For Ga2InN3 (P3m1), we search for the biaxial strain in the (0001) plane that gives a minimum direct gap of 0.488 eV within 0.002 eV. The calculations use PBEsol in VASP. Only the settings -2, -1, 0, +1 and +2 % are open to calculation.

The search begins at -2 %, where the result is 0.382 eV. A first result below the target at the outermost setting leaves only one direction open. The search therefore turns to 0 % and finds 0.462 eV. From a linear estimate through the last two runs, the target lies at about +0.6 %. The closest setting we can use is +1 %, which gives 0.481 eV. The direction is right, but the step is too short. At +2 %, further along, the result is 0.487 eV. The result meets the target within the tolerance, and the search stops after four runs.